# GaAlSb2 (P-4m2): finding the pressure for a given band gap

Search for the pressure that brings the band gap of GaAlSb2 (P-4m2) to 0.782 eV, within 0.010 eV. The values are calculated with SCAN in GPAW. The crystal structures were relaxed beforehand with a different method, PBEsol. The set of possible settings is fixed. It consists of 0, 2, 4 and 6 GPa.

First run: 0 GPa, giving 0.561 eV. The first run used a setting at one end of the range. Its result was too low. Only settings on one side remain. The next run uses 2 GPa and gives 0.642 eV. By a linear estimate the target lies near 5.5 GPa. The nearest setting available is 6 GPa. Result: 0.777 eV. The target was 0.782 eV. This result is within the tolerance, so the search ends.